### Choice of pressure to reach a specified lattice parameter a for Ru2BiAsO6 (R3)

The question addressed here is which pressure gives Ru2BiAsO6 (R3) a lattice parameter a of 5.601 Å, to within 0.003 Å. Runs are carried out with PBEsol in GPAW. The available runs are restricted to 0, 3, 6 and 12 GPa.

At 0 GPa, the starting point, the result is 5.620 Å. The value so far is too high. Since pressure usually shortens the lattice parameters, the next setting lies on the side this indicates, and 6 GPa gives 5.581 Å. A straight line through the last two runs reaches the target at about 2.9 GPa. The nearest available setting is 3 GPa, which gives 5.599 Å. The target is reached to within tolerance, and the search ends.